At which biaxial strain in the (0001) plane does HfTiMn2O6 (R3) attain a volume per atom of 10.57 Å³, to within 0.01 Å³? This was determined from LDA calculations performed with VASP. Calculations are available only at the following settings: -1, -0.5, 0, +0.5 and +1 %.

The first run, at +1 %, gives 10.69 Å³. Because stretching a crystal usually gives it more volume, a value that is too high indicates on which side the target lies. The next run was therefore made at 0 % and yielded 10.59 Å³. The previous change moved the value toward the target without reaching it. Proceeding further, to -0.5 %, yields 10.54 Å³. Neither -0.5 % nor 0 %, although adjacent and bracketing the target of 10.57 Å³, yields a result within the tolerance. The closest is obtained with 0 %, at 10.59 Å³. A linear estimate between the two results gives about -0.20 % for the point at which the target would be met.